Calculations with revPBE in SIESTA are carried out on 12 crystals that contain lanthanum, one at a time, to find one with a density of 6.473 g/cm³, within 0.200 g/cm³. The following table lists the candidates and their known mean atomic mass.

| candidate | structure | mean atomic mass (u) |
|---|---|---|
| LaH3 | Fm-3m | 35.48 |
| LaCuSbCl | R3m | 89.92 |
| LaInBi | I4_1md | 154.24 |
| LaInPb | I4_1md | 153.64 |
| La2BeSnO6 | R-3 | 50.15 |
| LaTaGe2O8 | I-4m2 | 49.43 |
| LaPb3 | Cu3Au type | 190.13 |
| NaLaZr2O6 | Cmmm | 44.03 |
| LaInSb | I4_1md | 125.16 |
| LaNiPtSi2 | I4mm | 89.77 |
| LaCuAsCl | R3m | 78.21 |
| La5Sn3 | P6_3/mcm | 131.33 |

In earlier results for crystals that contain lanthanum, those with a higher mean atomic mass have mostly shown a higher density. The search makes use of this relation when selecting candidates.

The first candidate is LaInPb, whose density comes out as 7.544 g/cm³.

The value lies above the target. The search therefore moves to LaInSb, whose mean atomic mass of 125.16 u is lower, and obtains 6.356 g/cm³.

This crystal meets the criterion, and no further candidates need to be examined.